The question here is the biaxial strain in the (11-20) plane at which the minimum optical phonon frequency of ZrB2 (P6/mmm) comes to 464.46 cm⁻¹, within 0.80 cm⁻¹. It is answered by calculations with PET-OMat-S in UPET 0.3.1. Calculations can be done at -2.4, -1.6, -0.8 and 0 % and at no other setting.

At -0.8 %, the first run gives 455.11 cm⁻¹. The result falls short of the target, and a single run gives no direction. A second run at -1.6 % yields 460.67 cm⁻¹.

The last two runs, joined by a straight line, point to about -2.15 %. At -2.4 %, the nearest setting available, the result is 464.82 cm⁻¹. With this value the target of 464.46 cm⁻¹ is met, and no further run is needed.